# Finding a crystal with a set ionisation energy among films with (11-20) faces

Among 12 films with (11-20) faces, the aim was an ionisation energy of 5.026 eV to within 0.050 eV. Each candidate was calculated in turn with MS2 in VASP. Structural relaxation had been done separately, with r2SCAN. The band gap of each candidate was known from earlier calculations:

```
candidate	crystal structure	film	band gap (eV)
SiSn(11-20)	wurtzite	6.3 Å, H-capped	2.359
Al3Ga2Sb5(11-20)	R3m	8.7 Å	0.886
Cd2SeS(11-20)	P3m1	8.4 Å	2.024
MgZnTe2(11-20)	R3m	8.8 Å	2.440
CdHgSeS(11-20)	R3m	8.5 Å	1.252
AlInAs2(11-20)	P3m1	10.4 Å	1.422
Al2InBP4(11-20)	P3m1	9.4 Å	1.294
MgCdSeS(11-20)	P3m1	12.5 Å	2.267
AlBPN(11-20)	P3m1	6.3 Å	2.287
Pb2SeS(11-20)	R-3m	4.3 Å	1.800
CsAsF6(11-20)	R-3	11.1 Å	6.216
MgPbSeS(11-20)	P-6m2	9.9 Å	1.234
```

Earlier results for films with (11-20) faces showed that those with a larger band gap mostly had a higher ionisation energy, and this guided the choice.

The ionisation energy of MgCdSeS(11-20), the first candidate, was 6.039 eV. Since the result was too high, we chose CdHgSeS(11-20), with a smaller band gap of 1.252 eV. It gave 5.775 eV. This was too high, so the next candidate had a smaller band gap: Al3Ga2Sb5(11-20), at 0.886 eV. It gave 4.953 eV. The linear estimate pointed to a band gap of about 0.919 eV. Among the remaining candidates, MgPbSeS(11-20) was nearest with 1.234 eV, and it gave 5.236 eV. The search ended without a match. Going by the results so far and the rule that guided the search, the wanted crystal should have had a band gap between 0.886 eV and 1.234 eV, but none of the untried candidates fell in that range. The closest result was that of Al3Ga2Sb5(11-20), at 4.953 eV.